The task is to find, among 13 crystals of two elements, one whose density is 4.105 g/cm³, within 0.300 g/cm³. I calculate candidates one by one with PET-OMat-S in UPET.

Each candidate's mean atomic mass, already known beforehand, is in the table below.

```
candidate            mean atomic mass (u)
SiSn (P2_1)                            73
Cu5Pt2 (R-3m)                         101
Ti5Te4 (I4/m)                          83
Mg7Pd3 (Im-3m)                         49
SiP2 (Pa-3)                            30
DyP (rock salt)                        97
Cd3P2 (Ia-3)                           80
Si3Ge2 (R3m)                           46
BiS2 (C2/m)                            91
Al3Pt2 (P-3m1)                         94
CsSb (P2_12_12_1)                     127
Rh2Ru (CdI2 type)                     102
HfAl2 (cubic Laves)                    77
```

The choice follows a trend from earlier results for crystals of two elements: a higher mean atomic mass mostly comes with a higher density. My first calculation is for Cu5Pt2 and gives 12.761 g/cm³. The value is too high. Next is SiP2, with a lower mean atomic mass of 30 u, and it gives 3.164 g/cm³. A straight line through the last two results puts the target at a mean atomic mass of about 37 u. Of the crystals left, Si3Ge2 comes nearest (46 u), and it gives 3.526 g/cm³. A linear estimate places the target at a mean atomic mass near 72 u. Among the remaining crystals, SiSn with 73 u is closest. It gives 5.008 g/cm³. Going by a straight line through the last two results, the target lies near a mean atomic mass of 57 u. The closest remaining candidate is Mg7Pd3, at 49 u, which gives 4.000 g/cm³. It falls within the tolerance, so this crystal is the one, found after five runs.